How we set the in-plane stress of TaC (rock salt) by changing the biaxial strain in the (001) plane

We used VASP with PBEsol to work out which biaxial strain in the (001) plane gave TaC (rock salt) an in-plane stress of -6.554 GPa, allowing 1.000 GPa either way. Only the settings -1.6, -0.8, +0.8 and +1.6 % are admissible for the calculations.

Our first try was at +1.6 %, which came out at 12.452 GPa. At this point the value was too high. We knew that more stretching needs more tensile stress, so we moved to +0.8 %, which gave 6.441 GPa.

Going by a straight line through the two latest results, the target sat at roughly -0.93 %. The closest setting on offer was -0.8 %, which came out at -6.908 GPa. This result was close enough to the target of -6.554 GPa, and the search ended after three runs.